I want to find which of the 11 crystals of space group I4/mmm reaches a maximum zone-centre phonon frequency without LO shift of 126.2 cm⁻¹, within 20.0 cm⁻¹. To answer this I calculate one candidate at a time with PBEsol in VASP 6.6.1. I collected the volume per atom of the candidates from earlier calculations in the following table.

| candidate | volume per atom (Å³) |
|---|---|
| ScAu2 | 17.83 |
| MgN2 | 9.74 |
| Cd3Te2Se | 25.65 |
| Sr2Bi | 37.89 |
| Ta3Nb2 | 17.60 |
| W2Mo3 | 15.49 |
| Al3Cu | 14.80 |
| MgGe2SeS2 | 19.47 |
| Sc2AlN3 | 10.38 |
| YRh2Si2 | 15.97 |
| ZrHf2C3 | 12.38 |

Earlier results for crystals of space group I4/mmm show that those with a larger volume per atom mostly have a lower maximum zone-centre phonon frequency without LO shift. This relation guides the choice among the candidates.

I began with Al3Cu. Its maximum zone-centre phonon frequency without LO shift comes out as 342.4 cm⁻¹. Above the target, so next comes MgGe2SeS2, whose volume per atom is larger at 19.47 Å³. It gives 227.2 cm⁻¹. A linear estimate from the last two results points to a volume per atom near 23.56 Å³. The closest remaining crystal is Cd3Te2Se, at 25.65 Å³, which gives 134.4 cm⁻¹. The result meets the target value 126.2 cm⁻¹, so this is the crystal I was looking for.